We look for the strain along [001] under uniaxial stress at which InAu (P4/mmm) has a density of 12.025 g/cm³, within 0.006 g/cm³. All runs use PBE in VASP. The available settings are limited to 0, +1, +2 and +3 %.

Run 1 at 0 % gives 12.149 g/cm³. It is known that stretching a crystal usually lowers its density. With the value too high, the next setting is +2 %, and it gives 12.054 g/cm³. By a straight line through the last two points, the target lies near +2.6 %. At +3 %, the closest available, the result is 12.021 g/cm³. This is close enough to the target, and the search ends after three runs.